## Selecting from crystals that contain zirconium by mean nearest-neighbour distance

We are given 13 crystals that contain zirconium. We look for one whose mean nearest-neighbour distance equals 2.6357 Å to within 0.0300 Å. Each candidate is calculated separately with PBEsol in GPAW.

The mean atomic mass of each candidate is already known. It is listed below.

```
candidate   structure  mean atomic mass (u)
ZrPb2          P2_1/m                168.54
YZrPt4          F-43m                160.08
ZrNiSi2        Pmn2_1                 51.52
ZrTaSi2          Pmmm                 82.09
BaCaZr2O6      P4/mmm                 45.59
ZrAl2PbO6       I-42m                 44.84
ZrRuSi          P-62m                 73.46
ZrSn3O8         I-42m                 47.95
ZrTiCo2Si4         Pm                 46.16
ZrTiInC         P-6m2                 66.48
ZrTaNb2N4        P3m1                 64.25
Zr3GaMo3Sn         R3                 93.74
ZrCo6NiGe5      P-6m2                 66.67
```

Earlier results give us a guide for crystals that contain zirconium. The mean atomic mass and the mean nearest-neighbour distance mostly rise together in them. So a higher mean atomic mass points to a larger mean nearest-neighbour distance.

The first candidate is ZrPb2. Its mean nearest-neighbour distance comes out as 3.0585 Å. This is too high. So we choose a crystal with a lower mean atomic mass: ZrTaSi2, with 82.09 u. It gives 2.6527 Å. The tolerance is met. We have found the crystal after two runs.